Which of 11 crystals of space group C2 has a band gap of 2.40 eV, within 0.10 eV? To find out, I calculated the band gap for one candidate at a time. I used LDA in VASP. Before these calculations, all structures were relaxed with PBEsol.

The following table gives the mean atomic mass of each candidate, which is already known.

```
candidate	mean atomic mass (u)
SnC2O6	26.53
Si2SnO6	30.10
SiO2	20.03
HfTiO4	48.39
MgZn2CdSi2O8	32.26
ZrNiSi2Ge2	58.56
RhRu	101.99
TiNiSi2Ge2	51.33
ZnSi2SnO7	32.02
HfNiSi2Ge2	73.10
Ga3In2N5	50.88
```

The choice of candidate follows earlier results. For crystals of space group C2, the band gap mostly falls as the mean atomic mass rises. I started with ZnSi2SnO7. The calculation gives 3.07 eV. Since the value is too high, the search moves to a higher mean atomic mass. The next candidate is HfTiO4, with 48.39 u. It gives 2.42 eV. The target of 2.40 eV is met within the tolerance. The search over crystals took two runs.